**Searching crystals of four elements for a target density of states near the Fermi level**

Among 8 crystals of four elements, one with a density of states near the Fermi level of 0.17 states/eV per atom is sought. The tolerance is 0.01 states/eV per atom. Candidates are calculated one after the other with PBE+U in VASP. The geometries were not relaxed in these runs. They had been relaxed with PBEsol before. The mean atomic mass of every candidate is already known. It is listed below.

| candidate | mean atomic mass (u) |
|---|---|
| La2AlRuO6 (P4/mmm) | 50.2 |
| La2HfMnO6 (P4/mmm) | 60.7 |
| BaCuPbO4 (I4mm) | 67.4 |
| ZnCoPb2S4 (P4/mmm) | 83.4 |
| SrAl2SnO6 (P4/mmm) | 35.6 |
| ZnCoPb2O4 (P4/mmm) | 75.3 |
| LaYCo2O6 (P-3m1) | 44.2 |
| ZrTi2N2O (I4mm) | 38.5 |

Among crystals of four elements, a higher mean atomic mass mostly goes with a lower density of states near the Fermi level. Earlier results show this. The choice of candidate follows from it.

First candidate: ZrTi2N2O. The calculation gives 0.50 states/eV per atom. The result is too high. Next comes ZnCoPb2O4, with a higher mean atomic mass of 75.3 u. Its value is 0.14 states/eV per atom. A linear estimate from the last two results points to a mean atomic mass near 72.2 u. The closest candidate left is BaCuPbO4, with 67.4 u. Its result is 0.39 states/eV per atom. No crystal was found. By the guiding rule, the mean atomic mass should lie between 67.4 u and 75.3 u. None of the remaining candidates has a mean atomic mass in that window. The nearest value was 0.14 states/eV per atom, for ZnCoPb2O4. The target was 0.17 states/eV per atom.